Question: which biaxial strain in the (0001) plane brings the volume per atom of BaLiAs (P-6m2) to 26.6 Å³, within 0.1 Å³? Method: PBEsol in Quantum ESPRESSO. The settings that can be computed are -2.4, -1.2, 0, +1.2 and +2.4 %.

At -1.2 %, the first result is 25.8 Å³.

So far the result is too low. Since stretching a crystal usually gives it more volume, the search moves to +1.2 %. The value there is 26.8 Å³.

The target is bracketed by -1.2 % and +1.2 %. A run at 0 %, inside that range, gives 26.3 Å³.

Between 0 % and +1.2 % there is no further setting. The target of 26.6 Å³ lies between their two results. Each misses it by more than the tolerance. The closer is +1.2 %, giving 26.8 Å³. A linear estimate places the target near +0.7 %.

The following table collects the runs discussed above, from first to last.

| strain (%) | volume per atom (Å³) |
|---|---|
| -1.2 | 25.8 |
| 1.2 | 26.8 |
| 0 | 26.3 |